### Pressure required for a target mean nearest-neighbour distance in Re3B (Cmcm)

The question was at which pressure the mean nearest-neighbour distance of Re3B (Cmcm) reached 2.2256 Å, within 0.0010 Å. It was answered with PBE+rVV10L calculations in VASP. Runs were available for 0, 4, 8 and 12 GPa, and only for these.

Starting at 0 GPa, the calculation returned 2.2345 Å. The result up to this point was too high, and pressure usually brings the atoms closer together. The search accordingly moved to 4 GPa, where the value was 2.2281 Å. The direction was right but the target was not yet reached, so a run at 8 GPa followed, giving 2.2218 Å. Between the neighbouring settings 4 GPa and 8 GPa, the results bracketed the target of 2.2256 Å, yet neither lay within the tolerance. The nearer of the two was 4 GPa, at 2.2281 Å. Interpolating in a straight line gave about 5.6 GPa for the target.

The following table records every run in the order it was made.

```
pressure (GPa)  mean nearest-neighbour distance (Å)
0                                            2.2345
4                                            2.2281
8                                            2.2218
```